PBEsol calculations in VASP are used to find the strain along [010] under uniaxial stress at which CoNi3Si2Ge2 (Pm) has a uniaxial stress of 0.6 GPa, to within 0.1 GPa. Only the settings -3, -1.5, +1.5 and +3 % are open for runs.

Starting at +3 %, the result is 1.4 GPa. Current value: too high. It is known that more stretching needs more tensile stress. This points to -1.5 % as the next setting, and it gives -0.5 GPa. Drawing a straight line through the last two results gives about +1.1 %. +1.5 % is the nearest setting and yields 0.6 GPa. Result at +1.5 %: 0.6 GPa, which meets the target.